The question is which of 12 crystals that contain caesium comes within 0.09 of an electronic permittivity of 3.49. Calculations with r2SCAN in the unnamed plane-wave code check one candidate at a time.

The minimum direct gap of each candidate is known from earlier calculations and appears below.

```
candidate         structure  minimum direct gap (eV)
Cs2IBr                 R-3m                      4.5
CsInS2               I4/mcm                      2.7
Cs2GeF6               Fm-3m                      7.4
Cs3AlF6               Fm-3m                      7.4
Cs2PtBr6              Fm-3m                      1.6
CsMgBr3            P6_3/mmc                      4.9
CsNaSe         half-Heusler                      2.4
CsCaF3     cubic perovskite                      8.1
CsKTl2O2                P-1                      1.8
Cs2Pb2O3               R-3m                      1.6
CsSnBr3                Pnma                      3.0
Cs2ZrF6               Fm-3m                      7.9
```

The choice follows a trend seen in earlier results for crystals that contain caesium. Those with a larger minimum direct gap mostly have a lower electronic permittivity.

The first candidate is CsCaF3, with an electronic permittivity of 2.27. The value is too low. Next comes CsMgBr3, with a smaller minimum direct gap of 4.9 eV, and it gives 2.92. A linear estimate points to a minimum direct gap of roughly 2.1 eV. The closest remaining candidate is CsNaSe, with 2.4 eV. It yields 3.51. The value falls within the tolerance, which makes this the crystal the search looks for.